# Finding the biaxial strain in the (001) plane that gives TiN (rock salt) the wanted Fermi velocity

We're searching for the biaxial strain in the (001) plane that gives TiN (rock salt) a Fermi velocity of 6.58 ×10⁵ m/s, plus or minus 0.02 ×10⁵ m/s, by running PBE in Quantum ESPRESSO 7.5 at several settings. We can only run the calculation at a fixed set of settings, namely 0, +1.2, +2.4 and +3.6 %.

Our first setting is 0 %, and it gives 7.04 ×10⁵ m/s. So the opening run was at the edge of the range, and it gave too high a value. There is no room to go further out, which means every remaining candidate is on one side. We take +1.2 % next and get 6.88 ×10⁵ m/s. A linear estimate from the last two points puts the target near +3.4 %. So we go to +3.6 %, the closest available setting, and get 6.57 ×10⁵ m/s. So the answer is +3.6 %, where the result is 6.57 ×10⁵ m/s. It took three runs to get there.

For reference, here is every run in the order it was made.

```
strain (%)	mean Fermi velocity (×10⁵ m/s)
0	7.04
1.2	6.88
3.6	6.57
```